### Sifting through films that contain molybdenum for a given surface energy

Among 12 films that contain molybdenum, the aim is one with a surface energy of 0.90 J/m², give or take 0.08 J/m². The surface energy is calculated with PET-OMat-S in UPET 0.3.1 for one candidate after another.

Previous calculations supply the mean nearest-neighbour distance for all of the candidates, collected here.

```
candidate       crystal structure    film  mean nearest-neighbour distance (Å)
MoCS(010)                  Cmc2_1   5.0 Å                               1.8819
TaW2Mo2(100)                 C2/m  19.4 Å                               2.6914
NiMoSi(110)          half-Heusler   4.0 Å                               2.3427
TiMoSi3Ge(100)                 C2   8.3 Å                               2.5229
MoC(110)              zinc blende   6.6 Å                               1.9586
NbW2Mo3(010)                 Cmm2   6.8 Å                               2.6998
Ti3MoN2(010)                 Imm2   8.4 Å                               2.0144
TiMoN(110)                   Imma   4.5 Å                               1.9486
TaMo3N4(010)                 C2/m   7.2 Å                               2.1050
W2MoSi6(001)                 Immm  19.4 Å                               2.5890
MoB2(10-11)                P6/mmm  10.2 Å                               1.9174
WMo5(100)                    P2/m   5.4 Å                               2.5221
```

Guided by earlier results for films that contain molybdenum, the search relies on the finding that those with a larger mean nearest-neighbour distance mostly show a higher surface energy.

The search starts with MoCS(010), which gives −0.28 J/m².

Below the target, then. Next in line is NiMoSi(110), chosen for its larger mean nearest-neighbour distance of 2.3427 Å, and it gives 1.65 J/m².

By a linear estimate from the last two results, the target lies near a mean nearest-neighbour distance of 2.1636 Å. The closest remaining candidate is TaMo3N4(010), at 2.1050 Å, which yields 2.22 J/m².

With TaMo3N4(010), the value drifts away from the target despite the rule of thumb. So mean nearest-neighbour distance is only part of the picture, and the search carries on. Since the value is above the target, TiMoN(110) follows, its mean nearest-neighbour distance of 1.9486 Å being smaller. It returns 2.50 J/m².

The result for TiMoN(110) moved away from the target, against the rule of thumb, so mean nearest-neighbour distance is not all that counts. The search goes on. Since the value is above the target, MoB2(10-11) follows, its mean nearest-neighbour distance of 1.9174 Å being smaller. It returns 0.95 J/m².

This is the crystal the search was looking for, found after five runs.